### Screening of crystals that contain niobium by transverse speed of sound

Which of 11 crystals that contain niobium has a transverse speed of sound of 2.04 km/s, within 0.09 km/s? Candidates were calculated one at a time with PBEsol in ABINIT.

Earlier calculations had already given the volume per atom of every candidate. These values are listed below.

| candidate | structure | volume per atom (Å³) |
|---|---|---|
| Nb2PbO6 | P-31m | 14.29 |
| NbAlO4 | P2/c | 9.99 |
| NbC | rock salt | 11.03 |
| TaNbAl6 | Cmmm | 15.61 |
| LiNbCl6 | R-3 | 23.37 |
| NbGaO4 | P2/c | 10.58 |
| NbMo | CsCl type | 16.32 |
| TaNb | CsCl type | 17.62 |
| TaNbIr6 | Fm-3m | 14.65 |
| KNbO3 | R3m | 12.82 |
| TaNbW2 | F-43m | 16.47 |

Previous results for crystals that contain niobium indicated that the transverse speed of sound mostly fell as the volume per atom rose, those with a larger volume per atom having a lower transverse speed of sound. The search followed this.

The search began with Nb2PbO6, which gave 2.60 km/s.

Since the value exceeded the target, NbMo, with its larger volume per atom of 16.32 Å³, was taken next, giving 2.99 km/s.

With NbMo, the result moved away from the target despite its volume per atom. The rule of thumb did not hold here, and the search went on. Since the value exceeded the target, TaNb, with its larger volume per atom of 17.62 Å³, was taken next, giving 1.99 km/s.

Its result matched 2.04 km/s within the tolerance, which made it the crystal looked for.